### Setting the mean nearest-neighbour distance of InN (zinc blende) by variation of share of In replaced by Al

Calculations with r2SCAN+D4, performed in VASP, were used to establish at which share of In replaced by Al the mean nearest-neighbour distance of InN (zinc blende) came to 1.9319 Å within a tolerance of 0.0100 Å. Runs were possible only at the following settings: 0, 25, 50, 75 and 100 %.

At 0 %, the initial calculation yielded 2.1612 Å. Because the opening run sat at an extreme of the range and its result exceeded the target, the search continued from the one side left open. Setting 25 % was tried next and yielded 2.0024 Å.

The change was in the right direction but insufficient, so the setting was moved on to 50 %, which gave 1.9699 Å. The last two results, joined by a straight line, pointed to roughly 79 %. Since 75 % was the nearest available setting, the run was made there, giving 1.9323 Å. The run at 75 % gave 1.9323 Å, which met the target of 1.9319 Å, so the search concluded after four runs.